## Finding the share of Sn replaced by Si at which Ti4PdPt3Sn4 (P-43m) reaches a target band gap

For Ti4PdPt3Sn4 (P-43m), the share of Sn replaced by Si giving a band gap of 0.770 eV within 0.005 eV is located with rVV10 calculations in VASP 6.6.1. The calculations use structures previously relaxed with r2SCAN. The accessible settings are limited to 0, 25, 50, 75 and 100 %.

The first run, at 75 %, gives 0.800 eV. The result is above the target. To find the direction, a second run is made at 100 %, which gives 0.846 eV. A linear estimate from the last two runs puts the target at about 59 %. The nearest setting available is 50 %, which gives 0.771 eV. The result matches the target of 0.770 eV within tolerance, and no further runs are needed.

All runs described above are listed below in the order in which they were performed.

```json
[
  {"share replaced (%)": 75, "band gap (eV)": 0.800},
  {"share replaced (%)": 100, "band gap (eV)": 0.846},
  {"share replaced (%)": 50, "band gap (eV)": 0.771}
]
```